# Strain along [001] under uniaxial stress and the density of SrCuO2 (P4/mmm)

We seek the strain along [001] under uniaxial stress at which SrCuO2 (P4/mmm) has a density of 5.890 g/cm³, within 0.007 g/cm³. The answer comes from HISS calculations in the unnamed code. The available settings are -1.5, -0.75, 0, +0.75 and +1.5 %. No others can be used.

We start at 0 %. The result is 5.843 g/cm³.

The value so far is too low. It is known that stretching a crystal usually lowers its density. The next run therefore used −1.5 % and gave 5.910 g/cm³.

The last two runs define a straight line. It meets the target near −1.05 %. The nearest setting we can use is −0.75 %, which gives 5.877 g/cm³.

Between the neighbouring settings −1.5 % and −0.75 %, the result passes the target of 5.890 g/cm³. Neither result is within the tolerance. The closest value is 5.877 g/cm³, from −0.75 %. A straight line between the two points meets the target at about −1.05 %.